Finding the strain along [001] under uniaxial stress at which C (diamond) reaches a target density

The density of C (diamond) should come to 3.55 g/cm³, within 0.01 g/cm³. Calculations in UPET with PET-MAD-S 1.6 show at which strain along [001] under uniaxial stress this happens. Runs are possible only at 0, +1.5, +3 and +4.5 %.

Starting at +4.5 %, the calculation returns 3.42 g/cm³.

Because stretching a crystal usually lowers its density, a value that is too low calls for a step toward +1.5 %. That run yields 3.51 g/cm³.

By a straight line through the two latest runs, the target falls at about +0.2 %. The closest setting, 0 %, yields 3.55 g/cm³.

This meets the target of 3.55 g/cm³ within the tolerance, and the search stops.